Matching a desired minimum direct gap among crystals that contain antimony

This search aims to find which of 11 crystals that contain antimony reaches a minimum direct gap of 1.473 eV, to within 0.100 eV. The calculations use LDA in VASP, one crystal after another. All values refer to crystal structures that were relaxed beforehand with PBE.

The table below lists the mean atomic mass of each candidate, which is already known.

| candidate | structure | mean atomic mass (u) |
|---|---|---|
| K2TaSbO6 | P4/mmm | 48 |
| BaCaYSbO6 | F-43m | 48 |
| K4NbSbO6 | P3 | 39 |
| K4TaSbO6 | P3 | 46 |
| VPb2SbO6 | Amm2 | 68 |
| Ca2TaSbO6 | I4/m | 48 |
| Cs2LiSbBr6 | Amm2 | 87 |
| Cd2Sb2O7 | Fd-3m | 53 |
| Li2TaSbO6 | R-3 | 41 |
| VFeSb | half-Heusler | 76 |
| Ta2NbSbO10 | Amm2 | 53 |

In earlier calculations on crystals that contain antimony, a higher mean atomic mass has mostly been accompanied by a smaller minimum direct gap, which gives the search a sensible direction. The calculation begins with K4TaSbO6 and returns 2.970 eV. Being too high, the result points towards a higher mean atomic mass, so VPb2SbO6 is tried next. Its mean atomic mass is 68 u, and it yields 1.482 eV. This is within the tolerance of the target value, so this crystal is the answer.